## Transverse strain of GaInSbAs (R3m) versus strain along [0001] under uniaxial stress: search for a target value

Target: a transverse strain of -0.555 % for GaInSbAs (R3m), within 0.050 %. The strain along [0001] under uniaxial stress is varied, and each run is calculated with PET-OMat-S in UPET 0.3.1. The available settings are limited to -2, -1, +1 and +2 %.

Starting at -2 %, the result is 0.549 %. As the value is too high and a crystal that is stretched in one direction usually shrinks across it, the next run uses -1 %. The result is 0.265 %.

A straight line through the last two runs reaches the target at about +1.9 %. The nearest available setting, +2 %, gives -0.520 %. The result meets the target of -0.555 % within tolerance, so the search stops here, after three runs.